To find which of 9 crystals of two elements reached a Young's modulus of 306.96 GPa, within 10.00 GPa, candidates were calculated singly with LDA in SIESTA. Below are the candidates together with their volume per atom, as found in earlier calculations.

| candidate | structure | volume per atom (Å³) |
|---|---|---|
| AlSb | zinc blende | 28.8 |
| CuCl | zinc blende | 18.1 |
| KC | Immm | 24.1 |
| PdPt3 | Cu3Au type | 14.6 |
| GeO2 | Pa-3 | 8.7 |
| GaS | P6_3/mmc | 20.7 |
| YRh | CsCl type | 18.9 |
| SnBi | rock salt | 30.2 |
| FeNi | P4/mmm | 10.3 |

Previous calculations on crystals of two elements had shown a tendency for the Young's modulus to be lower when the volume per atom was larger. That tendency guided which candidate came next.

The first candidate was SnBi, with a Young's modulus of 63.25 GPa. Since the value was below the target, CuCl was tried next, with a smaller volume per atom of 18.1 Å³. The result was 25.67 GPa. With CuCl, the result drifted away from the target, showing that the volume per atom was not the whole story. The search carried on. Since the value was below the target, GeO2 was tried next, with a smaller volume per atom of 8.7 Å³. The result was 403.98 GPa. A straight line through the last two results put the target at a volume per atom of about 11.1 Å³. Of the remaining candidates, FeNi came nearest, with 10.3 Å³, and it gave 304.31 GPa. This crystal met the target, and the search ended there.